Candidates are 10 phosphorus-doped crystals. Want maximum gap near the Fermi level at 0.896 eV, within 0.080 eV. PBE in the unnamed plane-wave code, one at a time.

Earlier calculations give the change in volume per atom of each candidate. They are listed below.

```
candidate	crystal structure	defect	change in volume (%)
SrWO4	I4_1/a	P-doped, cell of 24 atoms	6.356
BaSr2MgGe2O8	P-3m1	P-doped, cell of 28 atoms	4.491
La2O3	P-3m1	P-doped, cell of 30 atoms	4.814
Ba3SrH6Se12N2	P-6	P-doped, cell of 24 atoms	-0.142
ScAlGa4N6	Cm	P-doped, cell of 36 atoms	3.536
ZrHfSi2O8	I-4	P-doped, cell of 24 atoms	6.109
MgCdS2	P3m1	P-doped, cell of 36 atoms	0.205
Na2LiRh3O6	C2/m	P-doped, cell of 36 atoms	5.269
Pb4SeS3	R-3m	P-doped, cell of 32 atoms	-0.797
SnSe2	I-42d	P-doped, cell of 30 atoms	-1.782
```

Among phosphorus-doped crystals, earlier results link a larger change in volume per atom to a larger maximum gap near the Fermi level in most cases. The choice follows this.

First calculation, P-doped BaSr2MgGe2O8: 2.251 eV. The value is too high. With a smaller change in volume per atom of -0.797 %, P-doped Pb4SeS3 is next and gives 0.242 eV. Linear estimate: change in volume per atom near 0.924 %. Nearest remaining candidate is P-doped MgCdS2, at 0.205 %. Got 1.508 eV. Linear estimate for change in volume per atom: -0.279 %. P-doped Ba3SrH6Se12N2 is closest among those left, with -0.142 %. Value 0.289 eV. Search stopped. The results so far and the search rule say the wanted crystal should have a change in volume per atom between -0.142 % and 0.205 %. No untried candidate falls in that range. Closest result: P-doped Ba3SrH6Se12N2, with 0.289 eV.